Search over pressure for a set change in volume per atom of NbWO5 (I4mm)

Aim: find the pressure at which NbWO5 (I4mm) has a change in volume per atom of -2.7 % (tolerance 0.2 %). Method: PBE, run in CP2K. Possible settings for the runs: 1.5, 3, 4.5 and 6 GPa only.

Run 1, at 1.5 GPa, gives -1.1 %.
An end setting was used first and its value is too high. Only one side is left to search, and 3 GPa comes next, with -2.3 %.
Not there yet, though the trend is right. The run at 4.5 GPa gives -3.3 %.
Result: no setting found. 3 GPa and 4.5 GPa bracket the target of -2.7 % but both miss it by more than the tolerance, and no setting lies between them. Best is 3 GPa (-2.3 %). Linear estimate for the target: about 3.6 GPa.